The question is which of 11 crystals of space group R3m has a density of states near the Fermi level of 0.227 states/eV per atom, within 0.010 states/eV per atom. The density of states near the Fermi level is calculated with PBEsol in ABINIT 10.8.3, one candidate at a time. For each candidate, the volume per atom is known from earlier calculations and appears in the following table.

| candidate | volume per atom (Å³) |
|---|---|
| TiAl2Cu | 14.824 |
| SiGePbC | 17.821 |
| TaSiC2 | 12.153 |
| ZrVCN | 10.393 |
| Si7C | 17.502 |
| ZrHf2N2 | 13.803 |
| AlBSb2 | 23.333 |
| Al2NiCu | 13.037 |
| BSbAsP | 18.083 |
| NbSiC2 | 12.138 |
| Al2CuAg | 14.941 |

For crystals of space group R3m, earlier results link a larger volume per atom with a lower density of states near the Fermi level in most cases, which indicates where to look next.

The search opens with NbSiC2, at 0.463 states/eV per atom. A value that is too high calls for a larger volume per atom, so SiGePbC, whose volume per atom is 17.821 Å³, is calculated next, giving 0.373 states/eV per atom. With the result above the target, the search moves to a larger volume per atom and takes AlBSb2 (23.333 Å³), which gives 0.073 states/eV per atom. With the result below the target, the search moves to a smaller volume per atom and takes BSbAsP (18.083 Å³), which gives 0.230 states/eV per atom. This is the crystal that matches 0.227 states/eV per atom, found after four runs.